### Search among crystals of space group Imm2 for a target shear modulus

The question was which of 10 crystals of space group Imm2 has a shear modulus of 67.56 GPa, within 2.00 GPa. We calculated the shear modulus for one candidate at a time with MACE-MPA-0 in MACE 0.3.16. Each candidate's volume per atom had been calculated earlier. These values are given below.

| candidate | volume per atom (Å³) |
|---|---|
| CoCu3Ag | 13.076 |
| Ba3SrBiSb | 43.222 |
| Mg2Zn2CoO5 | 9.996 |
| Zn3SeO2 | 15.280 |
| MgHfFe2Pt2 | 15.669 |
| CoNiMoSi6 | 13.707 |
| AlGa3InSb5 | 30.981 |
| VW3Si4Ge4 | 14.208 |
| CuAuSn2 | 21.707 |
| MnZn2Te3 | 30.754 |

Among crystals of space group Imm2, a larger volume per atom had mostly gone with a lower shear modulus in earlier results, and we chose candidates accordingly. The search began with MnZn2Te3. Its shear modulus was 17.18 GPa. The result fell short of the target, so we went to MgHfFe2Pt2, whose volume per atom of 15.669 Å³ is smaller. It gave 69.61 GPa. Too high. The next candidate, CuAuSn2, had a larger volume per atom of 21.707 Å³ and came out at 18.80 GPa. The search was closed after three runs without finding a suitable crystal. To reach 67.56 GPa, the volume per atom would have had to lie between 15.669 Å³ and 21.707 Å³, going by the rule and the results obtained. The untried candidates all fell outside this range. The closest value recorded was 69.61 GPa, for MgHfFe2Pt2.